We want to know at which strain along [100] under uniaxial stress the mean nearest-neighbour distance of Zn7Se6S (Imm2) comes to 2.4026 Å, allowing a deviation of 0.0004 Å. Calculations with PBEsol in VASP give the answer. The set of allowed settings is limited to -1.2, 0, +1.2 and +2.4 %.

A first calculation at +2.4 % yields 2.4104 Å. At this point the value is too high. It is known that stretching a crystal usually moves its atoms apart, so the search moves to 0 %. The result there is 2.4066 Å. Since the last step fell short of the target, we go on to -1.2 %. The result is 2.4024 Å. With this result close enough to 2.4026 Å, the search ends after three runs. For exactly 2.4026 Å, interpolation between the runs gives a setting of about -1.14 %.

All runs described so far are summarised below, in the order in which they were performed.

\begin{tabular}{lr}
\hline
strain (\%) & mean nearest-neighbour distance (Å) \\
\hline
2.4 & 2.4104 \\
0 & 2.4066 \\
-1.2 & 2.4024 \\
\hline
\end{tabular}